**Search among crystals that contain zirconium for a specified Debye temperature**

The aim is to identify, among 9 crystals that contain zirconium, one whose Debye temperature equals 550.1 K within 8.0 K. Each candidate is calculated separately in MACE using MACE-MPA-0. Each candidate is listed below with its previously known mean atomic mass.

| candidate | structure | mean atomic mass (u) |
|---|---|---|
| ZrHf4Ti3O4 | Cm | 84.40 |
| Zr3Nb2Cr3N8 | Pm | 45.47 |
| Zr3Si4SnS2O14 | Pm | 33.03 |
| ZrAlCu2 | Heusler | 61.32 |
| ZrHfN2 | P-6m2 | 74.43 |
| Zr2TiWSi4 | Pm | 65.81 |
| Zr3Ge4Sn | P-43m | 85.36 |
| Zr3HfCr2N6 | P-62m | 53.35 |
| ZrHfWN3 | P3m1 | 82.60 |

In earlier results for crystals that contain zirconium, those with a higher mean atomic mass have, for the most part, a lower Debye temperature. The selection of candidates takes this into account.

Calculated first, ZrHf4Ti3O4 gives a Debye temperature of 362.4 K.

Too low. The search turns to ZrAlCu2, whose mean atomic mass of 61.32 u is lower, and finds 398.2 K.

With the value too low, Zr3Nb2Cr3N8 is chosen next for its lower mean atomic mass of 45.47 u. The calculation returns 554.1 K.

The deviation from the target is within the tolerance, which identifies this crystal as the one sought.